At which biaxial strain in the (010) plane does the mean nearest-neighbour distance of Si2GeSnO8 (Pm) come to 1.8311 Å, within 0.0020 Å? The question is addressed by calculations with PBE, carried out in GPAW. Runs can be carried out at -2, -1, 0, +1 and +2 %, and at no other settings.

For the first run, at 0 %, the value obtained is 1.8555 Å. It is known that stretching a crystal usually moves its atoms apart. With the current value too high, the search therefore continues at -2 %, where the result is 1.8316 Å. The result is close enough to the target value of 1.8311 Å, so the search ends after two runs.